**Finding a crystal with a chosen minimum direct gap among crystals of three elements**

This section searches 14 crystals of three elements for one with a minimum direct gap of 1.017 eV. A deviation of 0.090 eV is allowed. Each candidate is calculated separately with optB86b-vdW in VASP 6.6.1. The structures used here come from an earlier relaxation with rev-vdW-DF2. The table below shows the known mean atomic mass of each candidate.

```
candidate	structure	mean atomic mass (u)
Ge2As2Te5	P-3m1	103.68
Ge2SeS	Pmc2_1	64.07
GeSnSe2	Cmc2_1	87.32
BSbN2	P-3m1	40.15
InB7N8	Cmm2	18.91
W2SeS3	P3m1	90.47
AlBP2	Pmm2	24.93
WMoSe4	P-6m2	99.28
WTeSe	Imm2	130.14
MoTeSe	C2/m	100.84
WMoTe4	P-6m2	131.70
AlBN2	Pmm2	16.45
AlBN2	P-3m1	16.45
MgSnS2	P4mm	51.78
```

Earlier results for crystals of three elements show a trend. Those with a higher mean atomic mass mostly have a smaller minimum direct gap. We use this to guide the choice.

For the first run, I chose W2SeS3. Its calculated minimum direct gap is 1.396 eV. This result is too high. So the next candidate should have a higher mean atomic mass. I chose Ge2As2Te5, with a mean atomic mass of 103.68 u. It gives 0.387 eV. A linear estimate from the last two results gives a mean atomic mass of about 95.43 u. The closest remaining candidate is WMoSe4, at 99.28 u. Its result is 1.284 eV. The last result is above the target. So I looked for a higher mean atomic mass. MoTeSe has a mean atomic mass of 100.84 u and gives 0.954 eV. The result lies within the tolerance. This crystal is the answer, found after four runs.